Protocol: selecting one of the films that contain germanium by its ionisation energy

Aim: a crystal among 9 films that contain germanium with an ionisation energy of 5.07 eV, within 0.10 eV. Method: PBEsol in VASP, one candidate at a time.

Earlier calculations give the following mean nearest-neighbour distance for the candidates.

| candidate | crystal structure | film | mean nearest-neighbour distance (Å) |
|---|---|---|---|
| Mg3Ge2O5(001) | – | 10 Å, Ge at the surface | 2.069 |
| ZrGeO4(010) | P2_1/c | 4.7 Å | 1.858 |
| Sc2Ge2Te3Se2(010) | Cm | 11.4 Å | 2.677 |
| Ge2TeSe(11-20) | R3m | 6.1 Å | 2.565 |
| Zn2GeSn2O8(100) | C2/m | 5.2 Å | 1.930 |
| TiGe2O6(001) | C2 | 5.8 Å | 1.721 |
| GeSnO4(001) | I4_1/a | 8.0 Å | 1.839 |
| Sc2GeTe4(100) | I-4m2 | 5.8 Å | 2.760 |
| GeO2(001) | Pbcn | 7.2 Å | 1.790 |

I guide the choice by a trend seen in earlier results for films that contain germanium: those with a larger mean nearest-neighbour distance mostly have a lower ionisation energy.

1. I start with Zn2GeSn2O8(100). Its ionisation energy comes out as 7.17 eV.
2. With the result above the target, I go to a larger mean nearest-neighbour distance and calculate Ge2TeSe(11-20) (2.565 Å). It gives 4.81 eV.
3. The value is below the target. I move to Mg3Ge2O5(001), whose mean nearest-neighbour distance is smaller (2.069 Å), and obtain 5.08 eV.

The result is close enough to 5.07 eV, so this crystal is my answer.